The question was which pressure brings the lattice parameter c of ScVSbP (P6_3mc) to 13.08 Å, give or take 0.03 Å. I answered it with PBE runs in CP2K 2026.2. The calculations can only be done at 0, 5, 10, 15 and 20 GPa, so those are the values to pick from.

The first run, at 10 GPa, gave 12.77 Å. So far the value is too low. Since pressure usually shortens the lattice parameters, the next setting should be 0 GPa. It gives 13.08 Å. This lies within the tolerance of the target. The search took two runs.